### Crystals of space group P6/mmm: finding a match for a target density

Out of 13 crystals of space group P6/mmm, which one has a density of 3.7 g/cm³, within 0.2 g/cm³? We calculate density one candidate at a time with PBE in VASP 6.6.1. The table below gives the mean atomic mass for all candidates, known in advance.

```
candidate  mean atomic mass (u)
Cu3Sb2                       87
ScH5                          8
Dy3Br                       142
AlO2                         20
TiGeSe4                      73
GaAsSe2                      76
Ge3Cl2                       58
Rb3LuBe2                     75
Ta2N                        125
Ti2Sn                        71
Pb4As                       181
CsMoPb4                     176
Cu4W                         88
```

Earlier results for crystals of space group P6/mmm show that those with a higher mean atomic mass mostly have a higher density. We can use that to guide the choice.

The first candidate is Ti2Sn, which gives 6.5 g/cm³. Since the result is above the target, we pick AlO2 with its lower mean atomic mass of 20 u. That gives 3.6 g/cm³. That matches the target of 3.7 g/cm³ within the tolerance, so this crystal is the one we wanted.